### Searching crystals of space group P-4m2 that contain selenium for a target density

Which of 8 crystals of space group P-4m2 that contain selenium has a density of 5.08 g/cm³, to within 0.09 g/cm³? We calculate the density one candidate at a time with LDA in VASP 6.6.1. For guidance, the table below gives the known mean atomic mass of each candidate.

```
candidate,mean atomic mass (u)
InAgSe2,95.16
Cd2TeSe,107.85
ZnBeSe2,58.08
ZnHgSe2,105.98
AlAgSe2,73.20
MgCdSe2,73.66
MgZnSe2,61.91
LuNbSe2O2,76.30
```

Earlier results for crystals of space group P-4m2 that contain selenium show that those with a higher mean atomic mass mostly have a higher density. This guides the choice of candidates. Our first choice is Cd2TeSe, with a result of 5.94 g/cm³. We need a lower value, so we choose InAgSe2 with its lower mean atomic mass of 95.16 u. It gives 5.97 g/cm³. With InAgSe2, we moved away from the target, which the rule of thumb did not predict. The mean atomic mass alone does not decide the outcome. The search continues. We need a lower value, so we choose LuNbSe2O2 with its lower mean atomic mass of 76.30 u. It gives 6.90 g/cm³. This goes against the rule of thumb, since LuNbSe2O2 moved away from the target. The mean atomic mass is clearly not the only factor, and the search goes on. We need a lower value, so we choose ZnBeSe2 with its lower mean atomic mass of 58.08 u. It gives 5.07 g/cm³. So this is the crystal that matches the target of 5.08 g/cm³, and the search ends.